## Finding the share of Ni replaced by Pt that gives AlNi3 (Cu3Au type) the Young's modulus we want

Which share of Ni replaced by Pt gives AlNi3 (Cu3Au type) a Young's modulus of 281 GPa, to within 2 GPa? We find out by calculating with PBEsol in the unnamed plane-wave code. We can only run calculations at 0, 16.7, 50, 83.3 and 100 %, so those are the settings we have to work with.

At 83.3 %, our first calculation gives 277 GPa.

That lands below the target. To see which way to go, we run a second time at 100 % and get 282 GPa.

That is within the tolerance, so we stop here after two runs.